Adjustment of the mean nearest-neighbour distance of ZnAg2SnS4 (I-42m) by variation of pressure

This section determines the pressure required for ZnAg2SnS4 (I-42m) to reach a mean nearest-neighbour distance of 2.349 Å within 0.003 Å. All runs were performed in VASP at the PBEsol level. Calculations are available only at 0, 1.5, 3, 4.5 and 6 GPa.

The search was started at 0 GPa, where a value of 2.392 Å was obtained. As the result is too high and pressure usually brings the atoms closer together, the search was moved accordingly. With 1.5 GPa, 2.374 Å was obtained. From a straight line through the last two points, the target is expected at approximately 3.6 GPa, so the nearest available setting, 3 GPa, was used next, giving 2.358 Å. Joining the last two results by a straight line puts the target at roughly 3.8 GPa. At 4.5 GPa, the nearest available setting, the result was 2.343 Å. Between 3 GPa and 4.5 GPa, two adjacent settings, the target of 2.349 Å is crossed, but neither result is close enough to it. The nearest value is 2.343 Å, for 4.5 GPa. By linear interpolation, the target would be reached at about 3.9 GPa.